Target: an in-plane stress of −2.39 GPa for Ga2In4As3P3 (Cm), within 0.40 GPa. Calculations with LDA in VASP search over biaxial strain in the (001) plane. Only the settings -3, -1.5, +1.5 and +3 % are available for runs.

The search starts at +1.5 % and gets 2.04 GPa. Because more stretching needs more tensile stress, a value that is too high points to −1.5 %. That setting gives −2.16 GPa. This is within tolerance of the target, −2.39 GPa, and the search ends after two runs.